# Screening crystals of two elements for a given maximum zone-centre phonon frequency without LO shift

Using LDA in VASP, the maximum zone-centre phonon frequency without LO shift is calculated for candidates from a set of 15 crystals of two elements, one after another, until one reaches 196 cm⁻¹ within 10 cm⁻¹. For each candidate, the mean nearest-neighbour distance has already been calculated. These values are given in the table that follows.

| candidate | structure | mean nearest-neighbour distance (Å) |
|---|---|---|
| ZnAl | P4/mmm | 2.5927 |
| VMo | CsCl type | 2.6117 |
| GaPd2 | P-62m | 2.5560 |
| BaAl4 | I4/mmm | 2.8201 |
| ZrO2 | I4_1/amd | 2.0541 |
| BaSe | rock salt | 3.2583 |
| PbF2 | fluorite | 2.5168 |
| InAg3 | Cu3Au type | 2.8923 |
| WSi2 | P6_422 | 2.5535 |
| TiGe | rock salt | 2.5385 |
| YIn3 | Cu3Au type | 3.1925 |
| TlSe | I4/mcm | 2.8456 |
| OsGe | P2_13 | 2.4341 |
| PbTe | rock salt | 3.1976 |
| AlCu | WC type | 2.5422 |

For crystals of two elements, earlier results show a general trend: where the mean nearest-neighbour distance is larger, the maximum zone-centre phonon frequency without LO shift is mostly lower. This trend guides the choice. The calculation for OsGe, the first candidate, gives 315 cm⁻¹. Since the result is above the target, a crystal with a larger mean nearest-neighbour distance is chosen next. This is VMo, whose mean nearest-neighbour distance is 2.6117 Å, and its result is 305 cm⁻¹. This is too high, so the next candidate should have a larger mean nearest-neighbour distance: TlSe, with 2.8456 Å. It gives 196 cm⁻¹. Since this result is within the tolerance of the target value, the search among the candidates is complete.